### Solution: choosing the pressure that gives Al2GaN3 (P4/nmm) its wanted volume per atom

Question: which pressure gives Al2GaN3 (P4/nmm) a volume per atom of 8.69 Å³, within 0.03 Å³? It is answered by runs with PET-OMAD-S in UPET. The setting must be one of 0, 5, 10 and 20 GPa, as no other runs are possible.

Starting at 10 GPa, the result is 8.36 Å³.

The value so far is too low. Since pressure lowers the volume per atom, the next setting is 0 GPa, which gives 8.68 Å³.

The search therefore ends here, after two runs, with a result close enough to 8.69 Å³.